At what strain along [001] under uniaxial stress does SiC (zinc blende) attain a band gap of 1.035 eV, to within 0.020 eV? Calculations with LDA in ABINIT 10.8.3 are used to answer this. Calculations are available only at the following settings: -3, -2, -1 and 0 %.

A first calculation is made at 0 % and returns 1.311 eV.

The initial calculation was made at an extreme setting and produced a value above the target. This leaves only settings on one side, and the search proceeds to -2 %, for which the result is 1.033 eV. This value satisfies the tolerance, and the search therefore ends.